Picking, from crystals that contain arsenic, a crystal with a chosen formation energy

Suppose a formation energy of −0.494 eV/atom is required, within 0.040 eV/atom. Which of 14 crystals that contain arsenic provides it? We calculate candidates one at a time, using the unnamed code with PBE.

The mean atomic mass of each candidate is already known and listed below.

```
candidate           mean atomic mass (u)
In2AsP (P-4m2)                        84
Al2Ga4As3P3 (Cm)                      54
Al4GaAs4P (R3m)                       51
Al4In3Sb4As3 (R3m)                    83
SrCa3LiGaAs4 (Cm)                     58
Cs3K9In2As6 (Pm)                      71
AlIn5Sb4AsN (Pm)                      98
Ga4In2As3P3 (Cm)                      69
Al6Sb3AsP2 (Cm)                       55
AsPS4 (I-4)                           39
NaCaAsO4 (Pnma)                       29
In2AsP (C2)                           84
AlGaSbAs (R3m)                        73
Al12SbAs9P2 (Pm)                      49
```

Among crystals that contain arsenic, earlier results show that the formation energy is mostly higher where the mean atomic mass is higher. This rule guides the search. The first candidate is Al2Ga4As3P3, whose formation energy comes out as −0.429 eV/atom. To bring the result down, the search picks a crystal with a lower mean atomic mass: Al4GaAs4P (51 u). It gives −0.484 eV/atom. This is the crystal we were looking for, so the search ends.